## Screening crystals that contain tellurium by maximum zone-centre phonon frequency without LO shift

Among 8 crystals that contain tellurium, the target is a maximum zone-centre phonon frequency without LO shift of 198.3 cm⁻¹ to within 20.0 cm⁻¹. Calculations use PBE in VASP and treat one candidate at a time. The mean atomic mass of each candidate, known beforehand, is listed here.

| candidate | structure | mean atomic mass (u) |
|---|---|---|
| Ba2TeO | P3m1 | 105 |
| RuTe2 | Pa-3 | 119 |
| Ge2BiSbTe5 | Cm | 124 |
| Au2Ge2Te5 | P-3m1 | 131 |
| Y2MgTe4 | P-6m2 | 102 |
| Sc2TeO2 | I4/mmm | 50 |
| Ba2MgTeO6 | Fm-3m | 52 |
| SrLi4TeC | R3m | 36 |

Within crystals that contain tellurium, earlier results link a higher mean atomic mass to a lower maximum zone-centre phonon frequency without LO shift in most cases. Candidates are chosen with this in mind.

First, SrLi4TeC is calculated. Its maximum zone-centre phonon frequency without LO shift is 489.8 cm⁻¹. To bring the value down, Ba2TeO is chosen for its higher mean atomic mass of 105 u. It yields 312.9 cm⁻¹. Since the value is above the target, the next candidate has a higher mean atomic mass: Ge2BiSbTe5 at 124 u, giving 161.0 cm⁻¹. From a straight line through the last two points, the target lies at a mean atomic mass of about 119 u, so RuTe2, the nearest remaining candidate at 119 u, is next and gives 222.6 cm⁻¹. No untried candidate has a mean atomic mass between 119 u and 124 u, the range that the results and the search rule point to. The search therefore ends without a result after four runs. The closest computed value was RuTe2's, 222.6 cm⁻¹.